# Picking out one of the films that contain antimony by its work function

The task here is to pick out, from 9 films that contain antimony, one with a work function of 4.293 eV to within 0.030 eV. The work function is calculated one crystal after another, using PBE in VASP. We already have the mean nearest-neighbour distance for all candidates from earlier calculations:

| candidate | crystal structure | film | mean nearest-neighbour distance (Å) |
|---|---|---|---|
| La2Sb(100) | I4/mmm | 7.0 Å | 3.306 |
| AgSbTe2(11-20) | R-3m | 6.5 Å | 2.922 |
| SrCu2Sb2(100) | P4/nmm | 11.5 Å | 2.762 |
| MgPtSb(110) | half-Heusler | 6.7 Å | 2.677 |
| SnSb(001) | rock salt | 15.5 Å | 2.999 |
| GaAlSb2(010) | Cm | 8.4 Å | 2.759 |
| MnSb4(110) | C2/m | 7.9 Å | 2.698 |
| InAlSb2(010) | Cm | 11.5 Å | 2.861 |
| PdSb2(001) | Pa-3 | 6.6 Å | 2.601 |

The choice leans on earlier results for films that contain antimony, where a larger mean nearest-neighbour distance has mostly meant a smaller work function.

1. I started with PdSb2(001), which gives a work function of 4.505 eV.
2. The result is above the target, so the next candidate should have a larger mean nearest-neighbour distance. MgPtSb(110) has 2.677 Å and comes out at 4.311 eV.

That matches the target of 4.293 eV, and the search is done after two runs.